This search goes through 11 sheets that contain vanadium one at a time, calculating the work function with PBE+D3(BJ) in VASP, until one reaches 4.99 eV within 0.04 eV.

The table below gives the mean nearest-neighbour distance of every candidate, taken from earlier calculations.

| candidate | form | mean nearest-neighbour distance (Å) |
|---|---|---|
| TaVSnS6 | single layer | 2.4394 |
| VBrO | 2 layers | 2.1352 |
| HfVTe4 | 2 layers | 2.7590 |
| VTe2 | 3 layers | 2.6763 |
| VSnSe3S | single layer | 2.4707 |
| VPt3Se8 | 2 layers | 2.5016 |
| NbVS4 | single layer | 2.3930 |
| VOF | 2 layers | 1.9647 |
| VSn2S6 | single layer | 2.4667 |
| VSe2 | 2 layers | 2.4702 |
| HfVSe4 | 2 layers | 2.5512 |

Previous results suggest that, for sheets that contain vanadium, the work function is mostly smaller where the mean nearest-neighbour distance is larger. Candidates are picked with this in mind.

The calculation for HfVTe4, the first candidate, gives 4.84 eV. That is too low, so a crystal with a smaller mean nearest-neighbour distance is next: VTe2, whose mean nearest-neighbour distance is 2.6763 Å. It gives 4.58 eV. Against expectation, VTe2 lands further from the target. Mean nearest-neighbour distance is evidently not the only factor, and the search continues. Since that is too low, VSe2 is run next for its smaller mean nearest-neighbour distance (2.4702 Å). It gives 4.99 eV. That matches the target of 4.99 eV. Search closed after three runs.